Selecting from crystals that contain indium by mean nearest-neighbour distance

Which of 15 crystals that contain indium has a mean nearest-neighbour distance of 2.4845 Å, within 0.0200 Å? The mean nearest-neighbour distance is calculated with r2SCAN in VASP 6.6.1, one candidate at a time. Already available for all candidates is the mean atomic mass:

```
candidate	structure	mean atomic mass (u)
Na3InF6	P2_1/c	29.8
GaInAsN	Cm	68.4
Al3Ga2InAs2P4	Cm	50.7
CsIn2MoF6	Fm-3m	57.2
Ga3InAs3P	Pm	72.5
AlGaIn2N4	I-4	47.8
In2BSbAs2	I-4m2	85.3
In4SbAs3	P-43m	100.7
Y2GaInS6	P-6m2	55.5
NaIn2CuTe2Se2	C2	91.2
Li2GaInS4	I-42m	40.8
AlInO3	cubic perovskite	38.0
MgIn4CdS8	F-43m	60.9
Ti3InN4	Pm-3m	39.3
ScIn2BN4	P3m1	42.7
```

Among crystals that contain indium, a higher mean atomic mass has mostly gone with a larger mean nearest-neighbour distance in earlier results, and the choice follows this.

The search starts with Ga3InAs3P, which gives 2.4372 Å. Below the target. A higher mean atomic mass is tried with In2BSbAs2 (85.3 u), which gives 2.4709 Å. The result for In2BSbAs2, 2.4709 Å, is within tolerance. In all, two runs.